Candidate search for a given basal-plane phonon-limited resistivity at 300 K among crystals that contain nickel

Search among 11 crystals that contain nickel for a basal-plane phonon-limited resistivity at 300 K of 80.00 μΩ cm, within 0.90 μΩ cm. Method: PBEsol in the unnamed plane-wave code, one candidate per run. The Drude plasma energy of each candidate is known from earlier calculations:

```
candidate          Drude plasma energy (eV)
Ti2NiMo (P4/mmm)                      4.509
NiIrGe (P4/nmm)                       3.562
Al3Ni2 (P-3m1)                        5.376
CaNi2Ge2 (I4/mmm)                     5.317
Ga3Ni2 (P-3m1)                        5.507
NiCuRu (P3m1)                         6.059
NiAgSn2 (P-3m1)                       6.442
NiCu3 (P4/mmm)                        6.425
InNiAu2 (P4/mmm)                      5.873
NiAgIr2 (P4/mmm)                      6.750
In3NiAg (P3m1)                        5.313
```

Guide for the choice: in earlier results on crystals that contain nickel, those with a higher Drude plasma energy mostly had a lower basal-plane phonon-limited resistivity at 300 K. The first candidate is Ti2NiMo, with a basal-plane phonon-limited resistivity at 300 K of 26.88 μΩ cm. That is too low. Next comes a crystal with a lower Drude plasma energy: NiIrGe, at 3.562 eV. It gives 79.76 μΩ cm. This crystal satisfies the search for 80.00 μΩ cm. Total: two runs.